Which of 12 crystals that contain magnesium has a maximum zone-centre phonon frequency without LO shift of 305.2 cm⁻¹, to within 20.0 cm⁻¹? The maximum zone-centre phonon frequency without LO shift is obtained candidate by candidate from SevenNet-l3i5+D3(BJ) calculations in SevenNet 0.13.0.

Each candidate's mean nearest-neighbour distance has been determined in earlier calculations. The values are as follows.

| candidate | structure | mean nearest-neighbour distance (Å) |
|---|---|---|
| Mg2TiGeO6 | Cc | 1.824 |
| MgS | P6_3mc | 2.437 |
| MgCdGe2O6 | R3 | 1.941 |
| MgTiO3 | C2/m | 1.899 |
| MgTiSe3 | P4mm | 2.449 |
| Mg2ZnHgSe4 | Cm | 2.528 |
| Mg4NiO5 | C2/m | 2.090 |
| MgZn3Se4 | Cm | 2.467 |
| MgGeO3 | C2/m | 1.874 |
| Mg2Al2Se5 | P-3m1 | 2.461 |
| Mg4ZnO5 | Immm | 2.103 |
| MgZnSn2O6 | Pmc2_1 | 2.038 |

Earlier results for crystals that contain magnesium show that those with a larger mean nearest-neighbour distance mostly have a lower maximum zone-centre phonon frequency without LO shift. This trend guides the choice of candidates. The search begins with MgS, whose maximum zone-centre phonon frequency without LO shift comes out as 417.0 cm⁻¹. As the result exceeds the target, the next candidate has a larger mean nearest-neighbour distance. This is Mg2ZnHgSe4, at 2.528 Å, which gives 287.7 cm⁻¹. With its result inside the tolerance, this crystal is the one sought, and no further candidates are examined.